Question: at which biaxial strain in the (0001) plane does the mean nearest-neighbour distance of TaNbC2 (R-3m) reach 2.236 Å, within 0.001 Å? Calculations with PET-MAD-S 1.6 in UPET are used to answer it. Runs are possible only at the following settings: 0, +0.75, +1.5 and +2.25 %.

The first run, at 0 %, gives 2.230 Å. So far the result is too low. It is known that stretching a crystal usually moves its atoms apart. The next setting is therefore +0.75 %, and it yields 2.236 Å. With this result inside the tolerance of the target, the search is complete.